Setting the volume per atom of TaWS4 (Cm) by varying the strain along [100] under uniaxial stress

At which strain along [100] under uniaxial stress does the volume per atom of TaWS4 (Cm) reach 18.503 Å³, within 0.030 Å³? Calculations with PBE+D3(BJ) in VASP 6.6.1 answer this. Runs can only be done at 0, +1.2, +2.4 and +3.6 %. Nothing in between is available.

At +1.2 %, the first calculation yields 18.118 Å³.

We know that stretching a crystal usually gives it more volume. With the value so far too low, the next setting to try is +3.6 %. It gives 18.495 Å³.

That is close enough to the target of 18.503 Å³, so the search stops here after two runs.